### Matching a target transverse speed of sound within crystals of four elements

Using PET-OMat-S in UPET, the transverse speed of sound was computed candidate by candidate to find, among 16 crystals of four elements, one at 3.30 km/s within 0.10 km/s. Earlier calculations had provided the mean nearest-neighbour distance for every candidate, as summarised in the following table.

```
candidate     structure  mean nearest-neighbour distance (Å)
Zr2HfCN2           P3m1                                2.293
BaSrPCl          P4/mmm                                3.173
Ta2VMoP4             Pm                                2.463
ScAl4Ga3N8         R-3m                                2.073
AlGaSbN          Pmc2_1                                2.146
Na3BSe2S             Cc                                2.322
AlCuW2O8           C2/c                                1.905
AlGaInSb3            Cm                                2.721
Al2Ga2Se3S3          P1                                2.318
ZnHgSeS          P4/mmm                                2.736
Al4In4Sb5As3       Pmm2                                2.659
ErScGaAu          F-43m                                3.023
Hg4Te2SeS        P4/mmm                                2.954
InCuTeS              Cc                                2.447
Na2HfCoO4          C2/m                                2.181
HfTaW2Si4            Pm                                2.527
```

Previous results on crystals of four elements showed the mean nearest-neighbour distance and the transverse speed of sound mostly moving in opposite directions, those with a larger mean nearest-neighbour distance having a lower transverse speed of sound. This guided the search. The search started with Hg4Te2SeS and obtained 1.40 km/s. Since the value fell short of the target, the next candidate was chosen with a smaller mean nearest-neighbour distance. The calculation for Zr2HfCN2 (2.293 Å) yielded 4.01 km/s. A straight line through the last two results placed the target at a mean nearest-neighbour distance of about 2.473 Å. Of the remaining candidates, Ta2VMoP4 came closest, with 2.463 Å, and gave 3.33 km/s. This crystal was therefore identified as the one sought, and the search ended after three runs.